For Ta2VN3 (P-6), we look for the biaxial strain in the (0001) plane that brings the mean nearest-neighbour distance to 2.0401 Å, within 0.0010 Å. The runs are done with LAK in VASP 6.6.1. Runs can only be done at -2.25, -1.5, -0.75 and 0 %. Nothing in between is available.

A first run at −1.5 % gives a value of 2.0484 Å.
The value so far is too high. Since stretching a crystal usually moves its atoms apart, the next run moves to −2.25 %, which gives 2.0404 Å.
That is close enough to the target of 2.0401 Å, so the search stops here after two runs.